Task: find the pressure that brings the volume per atom of Ni2HgSi (P4/mmm) to 12.854 Å³. The result may deviate by 0.060 Å³. We compute with PBE in VASP. We can run the calculation at 0, 4, 8, 12 and 16 GPa, and at no other setting.

A run at 0 GPa comes first. It returns 13.576 Å³.
The value so far is too high. We know that pressure lowers the volume per atom. The next setting is therefore 8 GPa. It gives 12.892 Å³.
This is close enough. The search is complete after two runs.